**A crystal with a chosen elastic constant C12 among crystals of three elements**

The task is to find which of 9 crystals of three elements has an elastic constant C12 of 137.40 GPa, within 3.00 GPa. The elastic constant C12 is calculated for one candidate at a time, with MACE-MPA-0+D3(BJ) in MACE.

Each candidate already has a calculated volume per atom. The values are as follows.

| candidate | structure | volume per atom (Å³) |
|---|---|---|
| Al5AgSe8 | F-43m | 21.387 |
| ScIn3O6 | R3 | 12.699 |
| Mo4SeS7 | P3m1 | 18.031 |
| GaSiO3 | P-31m | 11.582 |
| Al5GaN6 | P3m1 | 10.602 |
| LiInO2 | R-3m | 10.908 |
| BaTiO3 | cubic perovskite | 12.861 |
| Ca3SiO | Pm-3m | 20.866 |
| Ca3ZnO4 | Pm-3m | 12.809 |

Earlier results for crystals of three elements show a trend. Those with a larger volume per atom mostly have a lower elastic constant C12. This guides the choice. The rule applies only to crystals of three elements.

The first candidate is BaTiO3. Its elastic constant C12 comes out at 118.16 GPa. The result is below the target. So a crystal with a smaller volume per atom comes next: Al5GaN6, at 10.602 Å³. It yields 135.79 GPa. The match is found. The search ends here, after two runs.